Which of 10 crystals that contain bismuth has a band gap of 2.824 eV, within 0.100 eV? We calculate the band gap for one candidate at a time, with PBEsol in GPAW 26.7.0. The crystal structures come from an earlier relaxation with PBE.

The mean atomic mass of every candidate is already known. The table lists it.

| candidate | mean atomic mass (u) |
|---|---|
| AlGaBi2O6 (R-3) | 61.07 |
| Co3Bi2S2 (C2/m) | 94.13 |
| Cu3Bi2 (P-3m1) | 121.72 |
| B3BiO6 (C2) | 33.74 |
| Sr2NbBiO6 (I4/m) | 57.31 |
| AuBi8Sb (C222) | 199.06 |
| PdPt3Bi8 (R-3) | 196.96 |
| Zn4Bi2S (P4/mmm) | 101.65 |
| B8BiSb3As4 (I-4m2) | 60.03 |
| Sr2TaBiO6 (I4/m) | 66.12 |

Earlier results for crystals that contain bismuth show that those with a higher mean atomic mass mostly have a smaller band gap. We use this to guide the choice. We start with Co3Bi2S2. The result is 0.000 eV. Below the target. Next comes B3BiO6, with a lower mean atomic mass of 33.74 u. It gives 3.866 eV. The linear estimate gives a mean atomic mass of about 50.02 u. Of the crystals left, Sr2NbBiO6 lies nearest, at 57.31 u. We get 2.125 eV. The search ends here without a match. The results so far and the search rule place the wanted mean atomic mass between 33.74 u and 57.31 u. No untried candidate falls in that range. The closest result is that of Sr2NbBiO6, with 2.125 eV.